The aim is to find, among 11 crystals of space group P-6 that contain germanium, a crystal whose density of states near the Fermi level is 1.07 states/eV per atom within 0.03 states/eV per atom. We use PBE in GPAW and calculate one candidate at a time. From earlier calculations, the candidates have the following volumes per atom.

| candidate | volume per atom (Å³) |
|---|---|
| Ni3Pd3Si2Ge | 13.14 |
| Pt6SiGe2 | 15.56 |
| Ru6SiGe2 | 14.31 |
| Pd3Pt3Si2Ge | 15.05 |
| Co3W3Si2Ge | 13.04 |
| Pd6Si2Ge | 14.80 |
| Pd6SiGe2 | 15.18 |
| Co3Pd3Si2Ge | 13.13 |
| Ti3Co3SiGe2 | 13.54 |
| Ti3Co3Si2Ge | 13.25 |
| Ni3Pt3Si2Ge | 13.30 |

Earlier work on crystals of space group P-6 that contain germanium shows that their densities of states near the Fermi level mostly fall as their volumes per atom grow, so the volume per atom of a candidate is a fair guide to its density of states near the Fermi level. Our first choice is Co3Pd3Si2Ge, with a result of 0.89 states/eV per atom. Too low, so we pick a smaller volume per atom. For Co3W3Si2Ge, with 13.04 Å³, we get 1.08 states/eV per atom. This crystal meets the target of 1.07 states/eV per atom, so the search stops after two runs.